# Pressure required for a target minimum optical phonon frequency of BaIBr (half-Heusler)

The pressure is sought at which BaIBr (half-Heusler) has a minimum optical phonon frequency of 94 cm⁻¹ within 2 cm⁻¹. Each run is a PBEsol calculation in ABINIT 10.8.3. The choice of setting is restricted to 0, 2, 4 and 8 GPa.

The first run, at 0 GPa, gives 79 cm⁻¹. The first run used an extreme setting and gave a value that is too low, which leaves settings on one side only. The next is 2 GPa, giving 94 cm⁻¹. The result is within the tolerance, so the search stops here, after two runs.